We want to find the biaxial strain in the (110) plane at which Ba2TiNbO6 (P4/mmm) has an in-plane stress of −7.3 GPa, within 0.7 GPa. The runs are done with PBEsol in VASP. Keep in mind that calculations are available only at -2, -1, +1 and +2 %, so the answer has to be one of these settings.

Starting at +2 %, we find 6.5 GPa. So far the result is too high. Recall that more stretching needs more tensile stress. Following that, we try −1 % next and obtain −3.7 GPa. From the last two runs, a linear estimate gives roughly −2.1 %. The closest available choice is −2 %, where we find −7.7 GPa. This meets the target of −7.3 GPa within the tolerance, so no further runs are needed.